# BeIBr (Ima2) and biaxial strain in the (001) plane: a step-by-step search for a wanted band gap

Our question is at what biaxial strain in the (001) plane the band gap of BeIBr (Ima2) reaches 4.793 eV, allowing a tolerance of 0.004 eV. To answer it, we run calculations with PBEsol in GPAW. For these calculations we started from crystal structures that had been relaxed with r2SCAN+D3(BJ). Only -3.6, -2.4, -1.2 and 0 % are available as settings for the runs, and any answer must be chosen from among them.

The first run is made at −2.4 % and gives a value of 4.829 eV. This is too high, but from a single run we cannot yet tell which way to go, so we make a second run at −1.2 %. It gives 4.858 eV. A linear estimate from the last two runs points to roughly −3.9 %. The nearest setting we can use is −3.6 %, which gives 4.793 eV. This is close enough to 4.793 eV to count as a match, so no further runs are needed. In total we made three runs.